### Finding the share of Ge replaced by Si that gives Ge (diamond) the wanted volume per atom

At which share of Ge replaced by Si does the volume per atom of Ge (diamond) reach 19.98 Å³, within 0.10 Å³? I answer this question with LDA calculations in GPAW. For this question, I am limited to 0, 37.5, 62.5, 87.5 and 100 %.

I start with a run at 62.5 % and obtain 20.63 Å³. Since the result lies above the target and one run says nothing about the direction, I add a run at 100 %, which gives 19.75 Å³. The linear estimate from the last two runs puts the target at about 90 %. The nearest setting I can use is 87.5 %, and there I get 20.03 Å³. That is close enough to the target of 19.98 Å³, and I stop after three runs.

To close, I list the runs described above in the table below, kept in the order in which I ran them.

| share replaced (%) | volume per atom (Å³) |
|---|---|
| 62.5 | 20.63 |
| 100 | 19.75 |
| 87.5 | 20.03 |